Among 10 crystals of space group P-42m, I looked for one with a minimum direct gap of 1.77 eV to within 0.07 eV, running LDA in CP2K 2026.2 on one candidate after the other. For each candidate, the formation energy from earlier calculations is as follows.

\begin{tabular}{lr}
\hline
candidate & formation energy (eV/atom) \\
\hline
AlGa2InP4 & -0.41 \\
AlGaB2As4 & -0.02 \\
AlGaB2P4 & -0.26 \\
AlGa2InAs4 & -0.33 \\
Al2GaInN4 & -1.08 \\
AlGaB2N4 & -1.13 \\
Mg4Te2SeS & -1.03 \\
Al2HgTe4 & -0.38 \\
Ga4SbAsP2 & -0.28 \\
ZnAl2Te4 & -0.46 \\
\hline
\end{tabular}

The choice follows a trend seen in earlier results for crystals of space group P-42m: those with a higher formation energy mostly have a smaller minimum direct gap.

For AlGa2InP4, the first candidate, the result is 1.35 eV.

That is too low, so the next pick has a lower formation energy: ZnAl2Te4, with −0.46 eV/atom. It gives 1.43 eV.

Too low. The next candidate is Al2GaInN4, whose formation energy is lower at −1.08 eV/atom, and it gives 2.09 eV.

To bring the value down, the next candidate has a higher formation energy: Mg4Te2SeS (−1.03 eV/atom). The result is 1.77 eV.

That result is within the tolerance of the target, so this is the crystal the search was after.